The question is which of 8 crystals of three elements has a formation energy of -1.08 eV/atom, within 0.05 eV/atom. The formation energy is calculated with r2SCAN in the unnamed plane-wave code, one candidate at a time.

The mean nearest-neighbour distance of every candidate is available from previous calculations, listed below.

```
candidate,mean nearest-neighbour distance (Å)
NaMgGe (P4/nmm),2.89
Ti4CN3 (P4/mmm),2.11
Ta3Al4C6 (R-3m),2.06
Ga3Sb2As (Cmc2_1),2.53
LaPdSn (half-Heusler),2.97
Al2GaN3 (Cmc2_1),1.90
HfZnBi (P4/mmm),3.05
Zr4SiC3 (P6_3/mmc),2.37
```

Earlier results for crystals of three elements show that those with a larger mean nearest-neighbour distance mostly have a higher formation energy. That is a useful guide when choosing the next candidate.

For HfZnBi, the first one tried, the formation energy is 0.05 eV/atom. We are above the target, so I chose Ti4CN3, which has a smaller mean nearest-neighbour distance (2.11 Å). The calculation gives -1.74 eV/atom. The linear estimate through the last two runs is a mean nearest-neighbour distance near 2.46 Å. The best match left is Ga3Sb2As, with 2.53 Å, giving -0.28 eV/atom. Fitting a straight line to the last two results gives a mean nearest-neighbour distance of about 2.30 Å. The remaining candidate closest to that is Zr4SiC3 (2.37 Å), and it comes out at -1.00 eV/atom. Here is where things stand after four runs: no match. The rule we searched by, together with what the runs gave, puts the mean nearest-neighbour distance of the wanted crystal somewhere from 2.11 Å to 2.37 Å. None of the remaining untried candidates sits in that range. Of everything computed, Zr4SiC3 came nearest, with -1.00 eV/atom.